**Finding the share of Cu replaced by Pd that gives CoNiCu2 (Pmm2) a set lattice parameter a**

For CoNiCu2 (Pmm2), we search for the share of Cu replaced by Pd that brings the lattice parameter a to 2.672 Å. A result within 0.008 Å counts as a match. The method is EAM, and the program is LAMMPS 22 Jul 2025. The runs are limited to 0, 25, 50, 75 and 100 %.

We start at 50 %. The result is 2.616 Å. The result is too low. One run is not enough to show the direction. So we also run at 25 %, which gives 2.573 Å. From the last two runs, a straight line puts the target near 83 %. We use 75 %, which is nearest. This gives 2.653 Å. The last step helped, but it was too small. The next run is at 100 %, further on. It gives 2.674 Å. With 100 % we get 2.674 Å, which meets the target. The search is finished after four runs.

The table below lists all runs in the order they were made.

| share replaced (%) | a (Å) |
|---|---|
| 50 | 2.616 |
| 25 | 2.573 |
| 75 | 2.653 |
| 100 | 2.674 |